The target is a minimum direct gap of 1.0 eV, within 0.1 eV. The candidates are 12 crystals of space group P3m1. Each run uses G0W0@PBE in ABINIT on one candidate. A prior relaxation with PBE provided the structures for these calculations. The candidates and their known mean atomic mass are listed below.

```
candidate	mean atomic mass (u)
MgCd2TeSe2	89
SiGe	50
ZnSn2SeS2	74
MgZnSeS	50
Sr3SnSe	92
Mg3TeSeS	52
SrGaSnH	69
LiYSeO	48
GaIn2P3	65
LiYTeO	60
Zn3Se2S	64
LiYSO	36
```

For crystals of space group P3m1, earlier results link mean atomic mass and minimum direct gap. A higher value of one mostly comes with a lower value of the other. The choice of candidates follows this. The search starts with SrGaSnH. The result is 0.8 eV. Too low a value calls for a lower mean atomic mass. The next candidate is Zn3Se2S, at 64 u. The result is 1.9 eV. By a straight line through the last two points, the target lies near a mean atomic mass of 68 u. Of the candidates left, GaIn2P3 is closest, with 65 u. It yields 1.0 eV. The tolerance is met. The search ends after three runs.